# Finding the pressure that sets the density of Hf2SiC (R-3m)

This search finds the pressure for which the density of Hf2SiC (R-3m) equals 10.621 g/cm³ within 0.020 g/cm³. Calculations: PBE, GPAW. The available settings are 0, 2, 4 and 8 GPa. No other settings can be run.

The first run, at 0 GPa, gives 10.490 g/cm³. The value so far is too low. Since pressure raises the density, the next setting is 4 GPa. It gives 10.741 g/cm³.

A straight line through the last two runs reaches the target near 2.1 GPa. The closest available setting is 2 GPa, which gives 10.618 g/cm³. That matches 10.621 g/cm³ within the tolerance, and the search is done.

Here are all the runs, in the order they were carried out.

```json
[
  {"pressure (GPa)": 0, "density (g/cm³)": 10.490},
  {"pressure (GPa)": 4, "density (g/cm³)": 10.741},
  {"pressure (GPa)": 2, "density (g/cm³)": 10.618}
]
```